We want to find the strain along [100] under uniaxial stress at which HfSnO4 (Cmmm) has a transverse strain of -0.181 %, to within 0.040 %. The calculations use PET-OMAD-S in UPET 0.3.1. In this set of calculations, runs are possible at -2.4, -1.2, +1.2 and +2.4 % and nowhere in between.

At -2.4 %, the first result is 0.410 %. The current value is too high. From physics, a crystal that is stretched in one direction usually shrinks across it, so the search moves on to -1.2 %. The result is 0.195 %. A linear estimate from the last two points puts the target near +0.9 %, so we run at +1.2 %, the closest setting, and get -0.172 %. That is within the tolerance, so the search ends here after three runs.